Out of 11 crystals of space group P3m1, which has an effective hole mass of 0.79 mₑ, within 0.01 mₑ? I computed candidates one after another with vdW-DF-C09 in SIESTA.

Each candidate's minimum direct gap, from earlier calculations:

```
candidate   minimum direct gap (eV)
CdZnS2                         1.35
Al3As2P                        2.19
ScGe2SbTe5                     0.35
Zn2TeSe                        0.71
ScGe2SbSe5                     0.70
MgZn2SeS2                      1.75
Mg2SeS                         2.64
Cd2SeS                         0.68
Al6AsP5                        2.01
Al4Se3S                        2.17
GaBP2                          0.99
```

The choice uses a trend from earlier results for crystals of space group P3m1: where the minimum direct gap is larger, the effective hole mass is mostly larger too.

Starting with Cd2SeS: 0.30 mₑ.

As the value fell short of the target, Al3As2P, whose minimum direct gap is larger at 2.19 eV, was calculated next and gave 0.27 mₑ.

That went against the rule of thumb: Al3As2P is further from the target, so more than the minimum direct gap matters. As the value fell short of the target, Mg2SeS, whose minimum direct gap is larger at 2.64 eV, was calculated next and gave 0.79 mₑ.

That is the one, so no further candidates need to be checked.